We search 16 hydrogen interstitials for a defect formation energy of 1.49 eV, within 0.06 eV, and calculate the defect formation energy for one candidate at a time with PET-OMat-S in UPET. Earlier calculations supply the maximum shift of a host atom for all candidates, and I list them here.

```json
[
  {"candidate": "GaN", "crystal structure": "wurtzite", "defect": "H interstitial, cell of 37 atoms", "max. shift of a host atom (Å)": 0.66},
  {"candidate": "Cu3PS4", "crystal structure": "Pmn2_1", "defect": "H interstitial, cell of 33 atoms", "max. shift of a host atom (Å)": 0.59},
  {"candidate": "Au", "crystal structure": "fcc", "defect": "H interstitial, cell of 28 atoms", "max. shift of a host atom (Å)": 0.10},
  {"candidate": "SrCu2S2", "crystal structure": "I4/mmm", "defect": "H interstitial, cell of 46 atoms", "max. shift of a host atom (Å)": 0.32},
  {"candidate": "ZnTe", "crystal structure": "zinc blende", "defect": "H interstitial, cell of 33 atoms", "max. shift of a host atom (Å)": 1.11},
  {"candidate": "Si2GeN4", "crystal structure": "P2_1/m", "defect": "H interstitial, cell of 29 atoms", "max. shift of a host atom (Å)": 0.26},
  {"candidate": "SnO2", "crystal structure": "P4_2/mnm", "defect": "H interstitial, cell of 25 atoms", "max. shift of a host atom (Å)": 0.29},
  {"candidate": "Si5GeC4", "crystal structure": "Imm2", "defect": "H interstitial, cell of 31 atoms", "max. shift of a host atom (Å)": 0.14},
  {"candidate": "HfPtSi", "crystal structure": "Pnma", "defect": "H interstitial, cell of 25 atoms", "max. shift of a host atom (Å)": 0.13},
  {"candidate": "Al2AsP", "crystal structure": "P-4m2", "defect": "H interstitial, cell of 33 atoms", "max. shift of a host atom (Å)": 0.58},
  {"candidate": "LiNbO3", "crystal structure": "R-3", "defect": "H interstitial, cell of 41 atoms", "max. shift of a host atom (Å)": 0.38},
  {"candidate": "SiGe5N8", "crystal structure": "I-4", "defect": "H interstitial, cell of 29 atoms", "max. shift of a host atom (Å)": 0.11},
  {"candidate": "Ba2GaSnP", "crystal structure": "P2_1/m", "defect": "H interstitial, cell of 31 atoms", "max. shift of a host atom (Å)": 0.16},
  {"candidate": "LaAu2", "crystal structure": "Imma", "defect": "H interstitial, cell of 25 atoms", "max. shift of a host atom (Å)": 0.05},
  {"candidate": "Si7Ge6Sn", "crystal structure": "R3m", "defect": "H interstitial, cell of 43 atoms", "max. shift of a host atom (Å)": 0.55},
  {"candidate": "La5Sb3", "crystal structure": "P6_3/mcm", "defect": "H interstitial, cell of 33 atoms", "max. shift of a host atom (Å)": 0.04}
]
```

The choice follows a trend from earlier results. In hydrogen interstitials, the defect formation energy is mostly higher when the maximum shift of a host atom is larger.

1. We begin the search with the H interstitial in Si7Ge6Sn. Its defect formation energy comes out as 1.10 eV.
2. To raise the result, we look for a crystal with a larger maximum shift of a host atom. The H interstitial in GaN, at 0.66 Å, gives 1.49 eV.

The search stops here, after two runs, because this crystal meets the target closely enough.